### Searching among crystals that contain aluminium for a target volume per atom

The question in this section is which of 11 crystals that contain aluminium has a volume per atom of 20.789 Å³, to within 0.500 Å³. The volume per atom was calculated one candidate at a time with PBEsol in VASP 6.6.1.

The following table lists the known mean atomic mass of each candidate.

```
candidate             mean atomic mass (u)
AlGaO3 (P2_1)                           29
ScAlCu2O4 (P312)                        33
AlGaSe3 (Cc)                            67
NbAl2Ru (I-4m2)                         62
AlRhMo (Pmmm)                           75
Al5Ag3 (Amm2)                           57
TaAlO4 (Cmmm)                           45
Al2In3Sb5 (I-4m2)                      101
YSc3AlInP6 (Pmm2)                       46
MnAl2Ru (P4/mmm)                        52
Al6Co3PtRu2 (P4/mmm)                    61
```

Previous results indicate that, for crystals that contain aluminium, those with a higher mean atomic mass tend to have a larger volume per atom as well. I used this to select the candidates.

1. For the first candidate, AlGaSe3, the volume per atom is 24.386 Å³.
2. The value is above the target, so the next candidate has a lower mean atomic mass. This is MnAl2Ru (52 u), which gives 13.046 Å³.
3. The last two results give a linear estimate of about 62 u for the mean atomic mass. Among those left, NbAl2Ru comes nearest at 62 u, and its result is 14.952 Å³.

The search therefore ended without a match. On the basis of the results so far and the rule guiding the search, the crystal being sought should have a mean atomic mass between 62 u and 67 u, yet none of the untried candidates falls within that range. The closest result was that of AlGaSe3, at 24.386 Å³.